## Screening of crystals that contain hafnium for mean nearest-neighbour distance

Which of 13 crystals that contain hafnium has a mean nearest-neighbour distance of 2.26 Å, within 0.02 Å? To answer this, the mean nearest-neighbour distance is calculated for one candidate at a time with PBEsol in Quantum ESPRESSO.

For all candidates, the mean atomic mass is known already, as listed here.

| candidate | structure | mean atomic mass (u) |
|---|---|---|
| HfSnO4 | I4_1/amd | 60 |
| MgHfO3 | cubic perovskite | 50 |
| HfTi3Si4 | Pm | 54 |
| La4Zr2HfO12 | R-3 | 58 |
| Zr3Hf | Cu3Au type | 113 |
| ZrHfN2 | P4mm | 74 |
| HfTiO4 | P-4m2 | 48 |
| SrHfTiPbO6 | F-43m | 62 |
| Hf3Ti2N5 | I4/mmm | 70 |
| HfNb2WO8 | Pmmm | 56 |
| HfNF | half-Heusler | 70 |
| Hf4TaC5 | I4/mmm | 95 |
| Zr2Hf3Si4N | R3m | 84 |

Earlier results for crystals that contain hafnium show that those with a higher mean atomic mass mostly have a larger mean nearest-neighbour distance, and this guides the choice.

Calculation begins with SrHfTiPbO6, which gives 2.14 Å.

Since the result falls short of the target, the next candidate is Hf3Ti2N5, with a higher mean atomic mass of 70 u. Its result is 2.17 Å.

A linear estimate puts the target at a mean atomic mass of about 94 u. Of the remaining crystals, Hf4TaC5 is nearest, at 95 u, and it yields 2.26 Å.

The result matches the target of 2.26 Å within the tolerance, so this is the crystal that was looked for.